This section determines the pressure that gives CaAl2SnO6 (R32) a band gap of 1.708 eV, within 0.010 eV, from SCAN calculations in GPAW. All calculations use structures that we first relax with r2SCAN. The available settings are limited to 0, 5, 10 and 15 GPa.

At 0 GPa, the first calculation yields 1.645 eV. Since the first run starts from the edge of the range and gives too low a value, the search can only move one way. The run with 10 GPa follows and gives 1.778 eV. From a straight line through the two most recent runs, the target lies at roughly 4.7 GPa. At 5 GPa, the closest available setting, we find 1.712 eV. The result meets the target of 1.708 eV within the tolerance, so the search stops after three runs.